Finding the pressure that gives ScGe2SbTe5 (P3m1) the wanted lattice parameter a

Using rev-vdW-DF2 in VASP, we look for the pressure at which the lattice parameter a of ScGe2SbTe5 (P3m1) equals 4.1348 Å to within 0.0040 Å. Keep in mind that calculations are available only at 0, 1, 2 and 3 GPa, so the answer has to be one of these settings.

Starting at 0 GPa, we find 4.2141 Å.
So far the result is too high. Recall that pressure usually shortens the lattice parameters. Following that, we try 1 GPa next and obtain 4.1847 Å.
From the last two runs, a linear estimate gives roughly 2.7 GPa. The closest available choice is 3 GPa, where we find 4.1326 Å.
The result lies within the tolerance, and we are done.

All runs discussed so far are collected below in the order in which they were made.

```
pressure (GPa)	a (Å)
0	4.2141
1	4.1847
3	4.1326
```